Using GPAW with LDA, runs for GaP (zinc blende) at different values of biaxial strain in the (111) plane are made until the density comes within 0.01 g/cm³ of 4.09 g/cm³. We can run at -0.8, 0, +0.8 and +1.6 %, with nothing in between.

First run at 0 %: 4.17 g/cm³.

With the value too high and the fact that stretching a crystal usually lowers its density, +1.6 % is the next setting to run. It yields 4.07 g/cm³.

Since the results at 0 % and +1.6 % bracket the target, +0.8 % is tried next and gives 4.12 g/cm³.

Closing this search with no hit. Best result is 4.07 g/cm³ from +1.6 %. The target, 4.09 g/cm³, falls between the results for the adjacent settings +0.8 % and +1.6 %, and a straight line between them would reach it near +1.28 %.